## Screening crystals of two elements for a given longitudinal speed of sound

To find which of 15 crystals of two elements has a longitudinal speed of sound within 0.2 km/s of 6.0 km/s, I calculated the candidates in turn with PBEsol, using VASP 6.6.1. From earlier calculations, the mean nearest-neighbour distance of each candidate is already known:

```json
[
  {"candidate": "Y2O3", "structure": "P-4m2", "mean nearest-neighbour distance (Å)": 2.2502},
  {"candidate": "Bi3Sb", "structure": "Pm", "mean nearest-neighbour distance (Å)": 3.0226},
  {"candidate": "ZrW", "structure": "Cmmm", "mean nearest-neighbour distance (Å)": 2.8525},
  {"candidate": "Ta3W", "structure": "P4/mmm", "mean nearest-neighbour distance (Å)": 2.7952},
  {"candidate": "NbP", "structure": "rock salt", "mean nearest-neighbour distance (Å)": 2.5099},
  {"candidate": "NbB", "structure": "Cmcm", "mean nearest-neighbour distance (Å)": 2.1359},
  {"candidate": "LaPd", "structure": "Cmcm", "mean nearest-neighbour distance (Å)": 3.0036},
  {"candidate": "ZrH2", "structure": "I4/mmm", "mean nearest-neighbour distance (Å)": 2.0654},
  {"candidate": "InAs", "structure": "Pa-3", "mean nearest-neighbour distance (Å)": 2.6246},
  {"candidate": "TaP", "structure": "WC type", "mean nearest-neighbour distance (Å)": 2.5193},
  {"candidate": "Al3Rh", "structure": "Cu3Au type", "mean nearest-neighbour distance (Å)": 2.7175},
  {"candidate": "Nb3V", "structure": "Pmma", "mean nearest-neighbour distance (Å)": 2.6980},
  {"candidate": "Ti3Ag", "structure": "Cu3Au type", "mean nearest-neighbour distance (Å)": 2.8512},
  {"candidate": "TiO2", "structure": "rutile", "mean nearest-neighbour distance (Å)": 1.9444},
  {"candidate": "VFe", "structure": "CsCl type", "mean nearest-neighbour distance (Å)": 2.4593}
]
```

From what we already know about crystals of two elements, a lower longitudinal speed of sound usually comes with a larger mean nearest-neighbour distance. That guided the next pick. I began with Bi3Sb and found a longitudinal speed of sound of 2.6 km/s. Too low. Next I took NbP, whose mean nearest-neighbour distance is smaller (2.5099 Å), and got 6.8 km/s. Following a straight line through the last two results, the target lies at a mean nearest-neighbour distance of about 2.6076 Å. The nearest crystal left is InAs (2.6246 Å), and its result was 3.8 km/s. From a linear estimate based on the last two results, the target should be near a mean nearest-neighbour distance of 2.5405 Å. The closest remaining candidate is TaP, at 2.5193 Å, which gave 5.9 km/s. That makes this the crystal I was after, matching 6.0 km/s closely enough.